Question: what biaxial strain in the (0001) plane gives WMo3S8 (P-6m2) a minimum direct gap of 1.96 eV, within 0.02 eV? Runs at several settings with r2SCAN+rVV10 in VASP answer it. The crystal structures were relaxed beforehand with PBE+D3(BJ), a different method from the one used for these values. Only the following settings can be run: -2, -1, 0, +1 and +2 %.

We start at 0 % and obtain 1.70 eV. The result lies below the target. To find the direction, a second point is calculated at +1 %. It gives 1.58 eV. From the last two results, a straight line meets the target at roughly −2.2 %. The run at −2 %, the closest available, gives 1.96 eV. This meets the target: at −2 % the value is 1.96 eV. The search took three runs.